The task is to find the biaxial strain in the (110) plane at which the density of TiAu4 (I4/m) reaches 16.193 g/cm³, within 0.020 g/cm³. This is answered by calculations with r2SCAN+D3(BJ)-ATM in the unnamed plane-wave code. The settings for which runs can be made are limited to 0, +0.8, +1.6 and +2.4 %. Values between or beyond these cannot be calculated.

The first run, at 0 %, gives 16.509 g/cm³. The result so far is too high, and since stretching a crystal usually lowers its density, the setting +1.6 % is the appropriate next step. It gives 16.304 g/cm³. Drawing a straight line through the last two points puts the target near +2.47 %. The next run is therefore made at +2.4 %, the nearest available setting, and gives 16.195 g/cm³. This result is acceptable within the tolerance, which ends the search.

A complete list of the runs, given in the order in which they were performed, is provided in the table below.

| strain (%) | density (g/cm³) |
|---|---|
| 0 | 16.509 |
| 1.6 | 16.304 |
| 2.4 | 16.195 |